Runs with PBEsol in VASP are used to find the strain along [100] under uniaxial stress at which LiGaO2 (P4/mmm) reaches a mean nearest-neighbour distance of 1.9168 Å. A deviation of up to 0.0006 Å is accepted. The settings available for runs are -3.6, -2.4, -1.2 and 0 %, and no others.

We start at -3.6 %. The result is 1.9180 Å. The first run at an extreme setting gave a value that was too high. This leaves settings on one side only. We therefore try -2.4 %. The result is 1.9151 Å. Neither -3.6 % nor -2.4 % gives a result within the tolerance. Their results lie on either side of 1.9168 Å. Of the two, -3.6 % comes closer, with 1.9180 Å. A straight line through both results meets the target at about -3.1 %.